The target is an estimated Vickers hardness of 3.3 GPa, within 0.3 GPa. There are 12 crystals of space group P3m1 to choose from. Each is calculated in turn with PET-OMat-S in UPET.

We start from known values of the bulk modulus. Earlier calculations give them for all candidates, as listed below.

| candidate | bulk modulus (GPa) |
|---|---|
| Si3Ge2SnC2 | 93.2 |
| Al4GaBN6 | 199.9 |
| In8P3N5 | 84.3 |
| In3As2P | 51.2 |
| AlInAs2 | 55.2 |
| Al2InSb2As | 48.5 |
| GaIn2As3 | 51.5 |
| GaBP2 | 102.0 |
| GaIn2N3 | 129.9 |
| GaIn2Sb2P | 43.8 |
| Ga3InSb2As2 | 47.7 |
| GaIn2P3 | 62.2 |

We choose candidates using a trend in earlier results for crystals of space group P3m1. In these, the estimated Vickers hardness is mostly higher when the bulk modulus is higher.

We start with AlInAs2, which gives 4.6 GPa. This is too high, so the next candidate has a lower bulk modulus: GaIn2Sb2P, with 43.8 GPa. It gives 3.5 GPa. This crystal is the one we looked for. The search ends here.